Using VASP 6.6.1 with PBEsol, we calculate the maximum gap near the Fermi level of 11 germanium-doped crystals one at a time, until one reaches 0.52 eV within 0.09 eV.

Earlier calculations give the distance to the site's neighbours of each candidate, listed below.

```
candidate   crystal structure                                                               defect  mean distance to neighbours (Å)
KNa4CuSb2                R-3m                                           Ge-doped, cell of 32 atoms                            2.283
BP                       Imm2  Ge-doped, −1.2% biaxial strain in the (110) plane, cell of 32 atoms                            2.035
Al4GaSb3P2                R3m                                           Ge-doped, cell of 30 atoms                            2.484
AlInAsP                  Pmm2                                           Ge-doped, cell of 24 atoms                            2.424
CaMgAsI                  Pmm2                                           Ge-doped, cell of 32 atoms                            2.710
ScBO3                    R-3c                                           Ge-doped, cell of 40 atoms                            1.800
AlGa2P3                  P3m1                                           Ge-doped, cell of 24 atoms                            2.395
GaAlN2                 Pmn2_1                                           Ge-doped, cell of 32 atoms                            1.914
Al2O3                    C2/m                                           Ge-doped, cell of 30 atoms                            2.081
ScInN2                   R-3m                                           Ge-doped, cell of 28 atoms                            2.534
SiN2                     Pa-3                                           Ge-doped, cell of 24 atoms                            1.973
```

Among germanium-doped crystals, a larger distance to the site's neighbours has mostly gone with a smaller maximum gap near the Fermi level in earlier results, and the search uses this as a guide.

For Ge-doped ScBO3, the first candidate, the result is 2.54 eV. The value lies above the target. Next is Ge-doped KNa4CuSb2, whose distance to the site's neighbours of 2.283 Å is larger, and it gives 0.47 eV. That matches the target of 0.52 eV, and the search among crystals stops here.